Finding the right strain along [001] under uniaxial stress for a chosen volume per atom in TiVO4 (P-42_1m)

At which strain along [001] under uniaxial stress does the volume per atom of TiVO4 (P-42_1m) reach 10.483 Å³, within 0.007 Å³? Calculations with PET-OMat-S in UPET can answer this. Runs were possible at a fixed set of settings only. These were -3, -2, -1 and 0 %.

We start at −1 %. The result is 10.463 Å³.

The current value is too low. Here the physics helps, since stretching a crystal usually gives it more volume. The next setting is therefore 0 %. It gives 10.497 Å³. The search ends without a match. The target of 10.483 Å³ lies between the results for −1 % and 0 %, two neighbouring settings. Neither result is within the tolerance. The closest is 0 %, with 10.497 Å³. A straight line between the two results reaches the target at about −0.4 %.